Which of 8 films that contain manganese reaches a maximum atomic spin moment of 2.9 μB, within 0.1 μB, is settled by calculation. With PW91 in FLEUR, the candidates are treated one at a time. Before these calculations were made, the structures were relaxed with PBEsol, a different method.

Earlier calculations give the density of states near the Fermi level of every candidate. These values are collected in the following table.

```
candidate,crystal structure,film,DOS within 0.2 eV of the Fermi level (states/eV per atom)
MnAlGe(001),P4/nmm,17.5 Å,0.467
Mn3FeAs2(100),–,"7 Å, Fe at the surface",0.808
Mn2Fe3Co5(010),–,"10 Å, Mn at the surface",0.975
Mn2As(100),–,"7 Å, Mn at the surface",0.714
MnSe(001),–,"8 Å, Mn at the surface",0.381
MnZn2Se3(001),–,"8 Å, Zn at the surface",0.370
MnFe2(0001),CdI2 type,6.0 Å,1.745
Mn3CuAs2(100),–,"7 Å, Cu at the surface",0.668
```

Among films that contain manganese, a higher density of states near the Fermi level has mostly gone together with a smaller maximum atomic spin moment in earlier results, and the search makes use of this.

1. Starting with MnZn2Se3(001), we find a maximum atomic spin moment of 4.0 μB.
2. To bring the value down, we move to a higher density of states near the Fermi level and take Mn2As(100), at 0.714 states/eV per atom. The calculation gives 2.9 μB.

With this, the crystal that matches the target of 2.9 μB has been found.